We search for the biaxial strain in the (0001) plane that brings the volume per atom of BeO (wurtzite) to 6.822 Å³ within 0.008 Å³, using PBEsol in Quantum ESPRESSO 7.5. We can run calculations only at -1.5, -1, -0.5 and 0 %.

The search begins at 0 %, which gives 6.880 Å³. The current result is too high, and stretching a crystal usually gives it more volume. The search therefore tries -1 % next and obtains 6.769 Å³.

The linear estimate from the last two runs puts the target near -0.52 %. We run the closest setting, -0.5 %, and get 6.824 Å³. That meets the target of 6.822 Å³ within the tolerance, and the search stops.